At which pressure does the change in volume per atom of ZnS (zinc blende) equal −11.622 %, within 0.400 %? The question is answered by AM05 calculations in ABINIT 10.8.3. The admissible settings for a run are limited to 3, 6, 9 and 12 GPa.

The first run, at 6 GPa, gives −6.564 %. Since the value is too high and its dependence on the setting is not yet known, a further run is made at 9 GPa. It gives −9.125 %. A linear estimate from the last two runs places the target near 11.9 GPa. The closest available setting is 12 GPa, which gives −11.366 %. As this is within the tolerance of the target value, no further runs were made. The search required three runs.